Calculations with MEAM in LAMMPS, made for one candidate at a time, are to find which of 10 crystals that contain copper has a Debye temperature of 453.1 K, within 5.0 K. The table below lists the volume per atom of each candidate, taken from calculations made earlier.

```
candidate,volume per atom (Å³)
Co2Cu (P-3m1),11.39
Cu4Pt (R-3m),12.75
Cu4Pt (Immm),12.54
Cu5Pt (C2/m),12.46
CoCu3 (Cmcm),11.76
Ni3Cu (Cu3Au type),11.13
Cu3Pt2 (R-3m),13.44
CoCu (Amm2),11.54
CuAg (R-3m),14.71
CoCu2 (fluorite),13.98
```

Among crystals that contain copper, a larger volume per atom has mostly gone together with a lower Debye temperature in earlier results, and the choice of candidates follows this trend. The search starts with Cu4Pt (R-3m), which gives 301.7 K. Since the value is too low, Ni3Cu is chosen next for its smaller volume per atom of 11.13 Å³. It yields 450.9 K. The value matches 453.1 K within the tolerance, so this is the crystal sought.